The task is to find, among 15 crystals that contain sulfur, one with an effective hole mass of 0.376 mₑ (within 0.030 mₑ). Candidates are calculated one by one using WC in SIESTA 5.4.2. Earlier calculations give the minimum direct gap for each candidate:

```
candidate    structure  minimum direct gap (eV)
Zn3Cd2S5           R3m                      1.5
MgCd3S4           Amm2                      1.5
Cd5Se4S          I-4m2                      0.7
MgCd2SeS2        I-4m2                      1.4
Ge4SnTe4S          R3m                      0.5
Mg3Pb3Se2S4         Cm                      1.3
AlCdS2Cl          P2/m                      1.6
Cd3HgSeS3         P3m1                      0.5
Cd5SeS4             Cm                      1.0
Al3GaS6             R3                      2.1
Be3HgSeS3         P3m1                      1.2
NaAg2SbS4        I-42m                      0.6
Zn3Be2Se2S3        R3m                      2.2
Zn4Hg4Se3S5         Cm                      0.6
MgPbS2             R3m                      1.7
```

In earlier results for crystals that contain sulfur, the effective hole mass was mostly larger where the minimum direct gap was larger. This helps decide which candidate to try. The search opens with Zn3Cd2S5, whose effective hole mass is 0.439 mₑ. The last result sits above the target. Next comes MgCd2SeS2, with its smaller minimum direct gap of 1.4 eV, and it gives 0.374 mₑ. That fits the target of 0.376 mₑ. The crystal is found after two runs.